At which share of In replaced by Ga does the film height of In4Te2SeS (single layer) come to 5.757 Å? The tolerance is 0.030 Å. Runs are done with PBE in GPAW. The available settings are 0, 25, 50, 75 and 100 %. No others can be run.

First setting 25 %. The value comes out as 5.480 Å. Below target. With one point the trend is unknown, so 50 % is tried next. Result: 5.469 Å.

The last step went the wrong way. The next run is at 0 %, on the other side. It gives 5.750 Å. This is close enough. The search is complete after three runs.